This search examines 10 crystals of four elements for an effective hole mass of 1.165 mₑ, with a tolerance of 0.040 mₑ. Each candidate is calculated individually with PBEsol+D3, using SIESTA. Prior to these calculations, all structures were relaxed with PBEsol. Earlier calculations provide the minimum direct gap for every candidate, as given in the following table.

| candidate | minimum direct gap (eV) |
|---|---|
| MgCdHgSe3 (P3m1) | 0.38 |
| MgZn2Cd3Te6 (P3m1) | 1.00 |
| Zn6Cd2SeS7 (P3m1) | 1.42 |
| LaAl2BiO6 (P4_2/mcm) | 2.93 |
| SiGe2SnO8 (Immm) | 1.71 |
| AlGa5As4P2 (R3) | 0.91 |
| Mg2ZnCdO4 (Pm) | 1.18 |
| Cs2Ge2Br3Cl3 (P-4m2) | 0.41 |
| Al3In2SbAs4 (R3m) | 0.45 |
| Al3Ga2Sb4As (R3m) | 0.33 |

For crystals of four elements, earlier results indicate that the effective hole mass is mostly larger where the minimum direct gap is larger. This trend is used to choose the next candidate.

1. For Cs2Ge2Br3Cl3, the first candidate, the effective hole mass comes out as 0.040 mₑ.
2. As the result falls short of the target, the next candidate should have a larger minimum direct gap. LaAl2BiO6, at 2.93 eV, is chosen and yields 1.159 mₑ.

The search among the crystals is therefore complete, with this crystal meeting the target of 1.165 mₑ.